The question is which of 11 crystals of space group C2/c has a volume per atom of 10.39 Å³, within 0.30 Å³. The volume per atom is calculated for one candidate at a time, with PBE+U in VASP. The mean atomic mass of all candidates is already available. It is listed below.

\begin{tabular}{lr}
\hline
candidate & mean atomic mass (u) \\
\hline
VAgGe2O6 & 40.0 \\
Li3GdBr6 & 65.7 \\
NaMnMo2O8 & 33.2 \\
SrVGeO5 & 36.4 \\
Li6Mn2CoO6 & 20.4 \\
GdPt3IrAs6 & 125.8 \\
CrTlRhO4 & 60.5 \\
VAgAu2O4 & 77.1 \\
TiCrTl4O6 & 84.4 \\
NaVGe2O6 & 31.5 \\
MnNi2Ag6O6 & 61.0 \\
\hline
\end{tabular}

Within crystals of space group C2/c, crystals with a higher mean atomic mass mostly show a larger volume per atom. This comes from earlier results. It guides which candidate we try.

We start with CrTlRhO4. The calculation gives 14.57 Å³. Since the result is too high, the next candidate has a lower mean atomic mass. It is NaMnMo2O8, whose mean atomic mass is 33.2 u. The calculation gives 12.13 Å³. The value is too high. We therefore choose a crystal with a lower mean atomic mass. That crystal is Li6Mn2CoO6, with 20.4 u. It gives 10.19 Å³. This value is close enough to 10.39 Å³. The search is complete after three runs.